Problem: for Li3SeS2 (P4/mmm), which pressure brings the volume per atom to 12.2 Å³ within 0.2 Å³? Each trial is a PET-OMat-S calculation in UPET 0.3.1. We may compute the crystal at 0, 5, 10, 15 and 20 GPa and at no other setting.

Run 1, at 0 GPa, gives 16.1 Å³. So far the result is too high, and pressure lowers the volume per atom. This points to 5 GPa, which gives 14.6 Å³. By a straight line through the last two runs, the target lies at about 13.0 GPa. Running 15 GPa, the closest available, yields 12.9 Å³. A linear estimate gives about 19.1 GPa. The nearest setting that can be run is 20 GPa. It gives 12.3 Å³. Close enough to 12.2 Å³, within the tolerance. Done.

The runs are listed below in the order in which they were made.

```
pressure (GPa)  volume per atom (Å³)
0                               16.1
5                               14.6
15                              12.9
20                              12.3
```